**The longitudinal speed of sound of crystals of space group P-3m1 and the search for a match**

There are 9 crystals of space group P-3m1 to choose from. We want one with a longitudinal speed of sound of 2.9 km/s, give or take 0.1 km/s. Each candidate is calculated in turn with SevenNet-l3i5 in SevenNet 0.13.0.

The mean nearest-neighbour distance of every candidate is already known from earlier calculations. Here they are.

```
candidate   mean nearest-neighbour distance (Å)
ZnCu2SiO4                                 1.880
Cr3NiAs4                                  2.489
CuAu5Sn6                                  2.813
ZrAlWC                                    2.348
Co2RuSi6                                  2.296
ScTaS2                                    2.564
Sr3HfTi2O9                                2.140
CaAl2C2                                   2.188
SrCa2Sb2                                  3.222
```

Earlier results for crystals of space group P-3m1 show a pattern. Those with a larger mean nearest-neighbour distance mostly have a lower longitudinal speed of sound. This guides the choice of the next candidate. The search begins with Co2RuSi6. The calculation gives 6.1 km/s. To bring the value down, we need a larger mean nearest-neighbour distance. CuAu5Sn6 has 2.813 Å and gives 2.9 km/s. That matches the target of 2.9 km/s. The search ends here, after two runs.